# The formation energy of crystals of four elements: a targeted search

Which of 12 crystals of four elements has a formation energy of -2.631 eV/atom, within 0.100 eV/atom? We answer this by calculating one candidate at a time with PBE in CP2K 2026.2.

For each candidate, the volume per atom is known from previous calculations, as listed here.

<table>
<tr><th>candidate</th><th>volume per atom (Å³)</th></tr>
<tr><td>Li2MgGe2Sn (R3m)</td><td>22.2</td></tr>
<tr><td>TaNb3As2P2 (Pmm2)</td><td>16.9</td></tr>
<tr><td>KCrP2O7 (C2)</td><td>15.7</td></tr>
<tr><td>Ga4In2As3P3 (Cm)</td><td>24.2</td></tr>
<tr><td>Y4SbClO4 (P2/m)</td><td>18.6</td></tr>
<tr><td>ZrPbSeO2 (P4/mmm)</td><td>19.5</td></tr>
<tr><td>Na4BN2Cl (P4/mmm)</td><td>26.9</td></tr>
<tr><td>CsPbI2Cl (Pmmm)</td><td>45.7</td></tr>
<tr><td>Sr2ZrTiO6 (P4/mcc)</td><td>13.4</td></tr>
<tr><td>K2TaNbO6 (R3m)</td><td>13.2</td></tr>
<tr><td>Hf3Ge2PbC2 (Cmm2)</td><td>22.4</td></tr>
<tr><td>Cs2NiPd2Se4 (Fmmm)</td><td>30.7</td></tr>
</table>

To guide the choice, we rely on a trend seen in earlier results for crystals of four elements: where the volume per atom is larger, the formation energy is mostly higher as well.

1. Run 1: Na4BN2Cl, which gives -0.681 eV/atom.
2. That is too high, so a crystal with a smaller volume per atom is next: K2TaNbO6, with a volume per atom of 13.2 Å³. It gives -2.624 eV/atom.

This crystal is therefore the one we were looking for, and the search ends after two runs.